To find a crystal with an ionisation energy of 4.281 eV, within 0.050 eV, among 11 films with (11-20) faces that contain arsenic, we calculate the ionisation energy of the candidates one by one, with PBE in GPAW 26.7.0. For each candidate the band gap is known from earlier calculations, and the values are as follows.

| candidate | crystal structure | film | band gap (eV) |
|---|---|---|---|
| Mg2Sn2SbAs3(11-20) | – | 9 Å, Sb at the surface | 0.452 |
| Ga3Sb2As(11-20) | P3m1 | 8.6 Å | 0.702 |
| Al2GaSbAs2(11-20) | P3m1 | 6.3 Å | 0.236 |
| AlInBAs3(11-20) | P3m1 | 3.9 Å | 1.467 |
| In6BiSb3As2(11-20) | – | 7 Å, As at the surface | 0.374 |
| ScAlAs2(11-20) | R-3m | 7.6 Å | 0.152 |
| AlGaAsN(11-20) | R3m | 3.6 Å | 2.244 |
| AlGaBiAs(11-20) | R3m | 10.8 Å | 0.270 |
| Al2InSb2As(11-20) | P3m1 | 6.6 Å | 0.271 |
| CaCd2As2(11-20) | P-3m1 | 8.9 Å | 0.391 |
| AlInAs2(11-20) | R3m | 4.2 Å | 1.753 |

Earlier results for films with (11-20) faces that contain arsenic show that those with a larger band gap mostly have a higher ionisation energy, and this guides the choice.

The search begins with AlInBAs3(11-20), whose ionisation energy turns out to be 5.410 eV. We are above the target, so we move to a smaller band gap and take ScAlAs2(11-20) (0.152 eV). The result is 4.280 eV. The search is complete after two runs, since this crystal meets the requirement.